### Search among crystals of space group P-4m2 that contain platinum for a wanted formation energy

The question was which of 12 crystals of space group P-4m2 that contain platinum would give a formation energy of -0.25 eV/atom, with a tolerance of 0.05 eV/atom. Candidates were calculated one after the other with r2SCAN in VASP. Before the search, the mean atomic mass of every candidate was already known. The values are listed here.

| candidate | mean atomic mass (u) |
|---|---|
| Pt2WMo5 | 132 |
| NbPt2Mo5 | 120 |
| Fe3Pd3Pt2 | 110 |
| Pt2BrN | 121 |
| Pt2NCl | 110 |
| PtSnS4 | 74 |
| TaPt2W5 | 186 |
| Nb6InPt | 108 |
| Hf2NiPtGe2 | 126 |
| Ta5Pt2W | 185 |
| CsRb3Pt2Cl12 | 67 |
| Mn3PtO | 75 |

Among crystals of space group P-4m2 that contain platinum, earlier results indicated that the formation energy was mostly higher where the mean atomic mass was higher. The search was guided by this.

Pt2BrN was taken first, and its formation energy came out at 0.40 eV/atom. That was too high, so a crystal with a lower mean atomic mass came next: Mn3PtO, whose mean atomic mass was 75 u. It gave -0.95 eV/atom. From the last two results, a linear estimate pointed to a mean atomic mass of about 99 u. Among the remaining candidates, Nb6InPt was closest, with 108 u, and its result was -0.27 eV/atom. This crystal met the requirement, and no further candidates were checked.